The aim was a film height of 2.365 Å for MoO2 (single layer), to within 0.003 Å, by adjusting the share of Mo replaced by Nb. The calculations used PBEsol in GPAW 26.7.0. Please keep in mind that only 0, 25, 50, 75 and 100 % can be computed. Intermediate settings are not accessible.

At 0 %, the calculation gives 2.434 Å. Since the starting point was an extreme setting and the result was too high, the search can only move in one direction. The next candidate is 50 %, and it yields 2.373 Å.

The direction was correct but the step too short, so I went on to 75 %, which gave 2.365 Å. This agrees with 2.365 Å within the tolerance, so no further runs are needed.